## Dependence of the band gap of AlN (wurtzite) on pressure

The pressure required for AlN (wurtzite) to have a band gap of 5.05 eV, within a tolerance of 0.04 eV, is found through a series of r2SCAN calculations in Quantum ESPRESSO. The crystal structures were relaxed beforehand with PBEsol. Runs can be carried out at 0, 5, 10, 15 and 20 GPa, and at no other setting.

The first run, at 0 GPa, gives 4.67 eV. The value from the first run, made at the end of the available range, is too low. The search accordingly moves to the settings that remain on one side, beginning with 10 GPa, which gives 5.06 eV. The result therefore matches the target of 5.05 eV within the tolerance, and no further runs are needed.